The aim here is to find the thickness of a film with (100) faces at which the electron affinity of Mg2AlAgS4 (I-42m) reaches 4.631 eV, within 0.020 eV. The calculations use PBEsol in the unnamed code. Only the settings 5.7, 8.5, 11.3 and 14.2 Å were available for the calculations.

We start at 5.7 Å, which gives 4.395 eV.
Our first run used the outermost setting there is, and the value it gave is too low. That leaves just one side to explore, so we move on to 11.3 Å, which yields 4.687 eV.
Between 5.7 Å and 11.3 Å the result crosses the target. At 8.5 Å, in that range, we get 4.644 eV.
The result is within the tolerance, so the search is complete after three runs in total.